Question: which of 14 crystals of four elements has a band gap of 1.713 eV, within 0.200 eV? The band gap is calculated with HSE06 in VASP 6.6.1, one candidate at a time. The geometries used here were relaxed with PBEsol beforehand.

Known mean atomic mass of the candidates:

| candidate | structure | mean atomic mass (u) |
|---|---|---|
| Si4GeSnN8 | Pm | 30 |
| Be2Hg3Se4S | I-4m2 | 97 |
| MgZnPI | P3m1 | 62 |
| Hf2TiGeO8 | P2/m | 50 |
| ScGa2InO6 | P-3m1 | 40 |
| Ga2InSb2P | P3m1 | 88 |
| Na2SrCdSb2 | Pmc2_1 | 82 |
| YSc2Ga3N6 | P3m1 | 39 |
| Ga2AgAsS2 | I-4m2 | 64 |
| Sc2BiIO4 | P4/mmm | 61 |
| Ba2TaRuO6 | Fm-3m | 65 |
| Sc2TaNbO8 | Immm | 41 |
| RbKAl2F8 | Cmmm | 28 |
| Al4NiPtRu2 | P4/mmm | 70 |

Since a higher mean atomic mass has mostly meant a smaller band gap for crystals of four elements in earlier results, the next candidate is picked by its mean atomic mass. Starting with Hf2TiGeO8, the calculated band gap is 3.751 eV. This is too high. The next candidate should have a higher mean atomic mass. Ba2TaRuO6, at 65 u, gives 0.000 eV. A straight line through the two latest results reaches the target at a mean atomic mass of about 58 u. Next is Sc2BiIO4, the closest left at 61 u, giving 3.355 eV. To come down, the next choice is Ga2AgAsS2, whose mean atomic mass of 64 u is higher. It gives 1.202 eV. To go up, the next choice is MgZnPI, whose mean atomic mass of 62 u is lower. It gives 1.731 eV. This is the crystal that was wanted, and the search ends.